### On the biaxial strain in the (001) plane required for a given volume per atom in Nb2MnSi6 (C222)

Using VASP and PBE, a series of runs was performed on Nb2MnSi6 (C222) to locate the biaxial strain in the (001) plane at which its volume per atom equals 14.01 Å³ within 0.03 Å³. The available settings are limited to 0, +1, +2 and +3 %.

The value obtained at +2 %, the starting point, is 14.22 Å³. The result up to this point is too high. Given that stretching a crystal usually gives it more volume, the setting +1 % is taken next, and it gives 14.01 Å³. This result is close enough to the target, within the stated tolerance, and the search ends at this point.